For CaSe (rock salt), we look for the thickness of a film with (001) faces that brings the electron affinity to 2.893 eV, within 0.007 eV. Each setting is calculated with LDA, using CP2K. All structures used here come from an earlier relaxation with r2SCAN. Possible runs are restricted to the settings 5.9, 8.8, 11.8 and 14.7 Å.

At 5.9 Å the result is 2.859 eV. Next run: 8.8 Å, which gives 2.893 eV. It was chosen because the first run used a setting at one end of the range and gave too low a value, so all remaining candidates lie on one side. Since this lies within the tolerance, the setting is accepted and the search ends.